The task is set for B3PN2 (I-4m2). At which strain along [100] under uniaxial stress does its minimum direct gap come to 1.265 eV, within 0.010 eV? Calculations with PBEsol in FLEUR are used to answer this. The runs are limited to 0, +1.5, +3 and +4.5 %.

A first run at 0 % gives 1.463 eV.

Too high a value was returned by the first run. That run had been made at an extreme setting. For this reason the remaining candidates all lie on one side, and +3 % is taken next. The result is 1.264 eV. This is within the tolerance, and the search ends.